**A prescribed minimum direct gap for AlN (zinc blende) and the biaxial strain in the (110) plane required to reach it**

The aim is to find the biaxial strain in the (110) plane that brings the minimum direct gap of AlN (zinc blende) to 5.67 eV, within 0.02 eV. This is done by a sequence of calculations with G0W0@PBE in VASP. The crystal structures had been relaxed beforehand with PBE. The settings open to calculation are restricted to -1.6, -0.8, 0, +0.8 and +1.6 %.

At 0 %, the first run yields 5.60 eV. Because the value is too low and the direction of the required change is not yet known, a second calculation is performed at +1.6 %. The result is 5.22 eV. The change was in the wrong sense, and the setting is therefore moved to the other side, to −1.6 %, where 5.73 eV is obtained. The target lies between the results at −1.6 % and 0 %, so the next run is made at −0.8 %, between the two. It gives 5.68 eV. With this result the target of 5.67 eV is reached within the tolerance, and the search is ended. If the runs are interpolated, exactly 5.67 eV corresponds to about −0.700 %.

The complete set of runs discussed above is given in the table that follows, arranged in the order of execution.

\begin{tabular}{lr}
\hline
strain (\%) & minimum direct gap (eV) \\
\hline
0 & 5.60 \\
1.6 & 5.22 \\
-1.6 & 5.73 \\
-0.8 & 5.68 \\
\hline
\end{tabular}